We want to find the share of Mg replaced by Cd at which MgZnO2 (P3m1) has a volume per atom of 13.053 Å³, give or take 0.100 Å³. To do so, we run calculations with PBEsol in the unnamed code. It helps to keep in mind that the calculations cover just 0, 33.3, 66.7 and 100 %, and nothing beyond these settings.

At 33.3 %, the starting point, the result is 12.436 Å³.

The value is below the target, but from one run we cannot yet tell which way the setting should change. A second run at 0 % gives 11.828 Å³.

Following a straight line through the latest two runs leads to roughly 67 %. At 66.7 %, the closest setting, the value is 13.100 Å³.

The target of 13.053 Å³ has now been reached closely enough, and the search finishes after three runs.